**Screening of crystals with the rock-salt structure for a target maximum zone-centre phonon frequency without LO shift**

The search concerns which of 8 crystals with the rock-salt structure has a maximum zone-centre phonon frequency without LO shift of 122.6 cm⁻¹ to within 10.0 cm⁻¹. Candidates are evaluated one by one using PBEsol in VASP 6.6.1.

Values of the bulk modulus from earlier calculations are given below for all candidates.

```
candidate  bulk modulus (GPa)
ZrO                     221.6
CsF                      26.1
ZrN                     270.2
KF                       33.9
GaAs                     82.9
NaF                      50.0
LiF                      74.5
RbF                      29.5
```

Earlier results for crystals with the rock-salt structure show that a higher bulk modulus mostly goes with a higher maximum zone-centre phonon frequency without LO shift, and this trend is used to guide the choice of candidates. Calculation of the first candidate, LiF, gives 314.9 cm⁻¹. A lower bulk modulus is sought next because the value is too high, and CsF, with a bulk modulus of 26.1 GPa, gives 118.9 cm⁻¹. With this value, the target of 122.6 cm⁻¹ is reached, and this crystal was taken as the answer after two runs.